The search looks among 13 crystals of space group I4mm for one with an elastic constant C11 of 128 GPa, within 20 GPa. Each candidate is calculated in turn with MACE-MPA-0 in MACE 0.3.16. Earlier calculations provide the volume per atom of all candidates. They are collected in the table below.

| candidate | volume per atom (Å³) |
|---|---|
| EuGaRu2As | 19.0 |
| Ca4BiSbO | 26.9 |
| CoCuRu | 12.3 |
| Ba4BiPO | 35.6 |
| LaSmCuO4 | 14.0 |
| Zr2VCN2 | 11.6 |
| ZrTi3TaN5 | 10.5 |
| ScBiSO2 | 15.9 |
| Ca4SbAs | 29.9 |
| Hf2NbCN2 | 11.7 |
| ZrHfTiN3 | 11.3 |
| CaGdCuO4 | 12.2 |
| Pt3IrSi4 | 14.3 |

The search was guided by earlier results for crystals of space group I4mm. In these, the elastic constant C11 is mostly lower where the volume per atom is larger.

First, ZrHfTiN3 is tried. It gives an elastic constant C11 of 443 GPa.

The result is above the target. So the next candidate has a larger volume per atom: Ca4BiSbO, at 26.9 Å³. It gives 90 GPa.

The result is below the target. So the next candidate has a smaller volume per atom: EuGaRu2As, at 19.0 Å³. It gives 149 GPa.

Of the values computed in three runs, the one for EuGaRu2As (149 GPa) came closest. By those results and the search rule, the wanted crystal should have a volume per atom between 19.0 Å³ and 26.9 Å³. No untried candidate falls there, so the search ends without a result.